The search looks among 9 crystals of the CsCl type that contain chlorine for one with a band gap of 4.78 eV ± 0.20 eV. Candidates are calculated one by one with r2SCAN in the unnamed code. The table below lists the volume per atom of every candidate, taken from earlier calculations.

| candidate | volume per atom (Å³) |
|---|---|
| RbCl | 30.4 |
| TlCl | 28.3 |
| KCl | 26.8 |
| NaCl | 20.7 |
| LiCl | 17.5 |
| AgCl | 19.6 |
| NiCl | 14.3 |
| CsCl | 35.5 |
| AuCl | 19.6 |

The search draws on a trend seen earlier for crystals of the CsCl type that contain chlorine: a larger volume per atom mostly comes with a larger band gap. First, KCl is calculated. Its band gap is 5.81 eV. Too high. Next is NaCl, whose volume per atom is smaller at 20.7 Å³. Result: 4.92 eV. This crystal meets the target of 4.78 eV, and the search stops here.